Adjusting the biaxial strain in the (001) plane to reach a set in-plane stress in BaMoO4 (I4_1/a)

The aim was to find the biaxial strain in the (001) plane for which BaMoO4 (I4_1/a) has an in-plane stress of -3.45 GPa, to a tolerance of 0.30 GPa. Calculations were carried out with PBEsol in Quantum ESPRESSO. Runs are available at -3, -1.5, +1.5 and +3 % and at no other settings.

The search started at -1.5 %, where the value obtained was -1.69 GPa.

The current result was too high, and given that more stretching needs more tensile stress, the appropriate next setting was -3 %. This run returned -3.55 GPa.

With this value inside the tolerance, the search was concluded.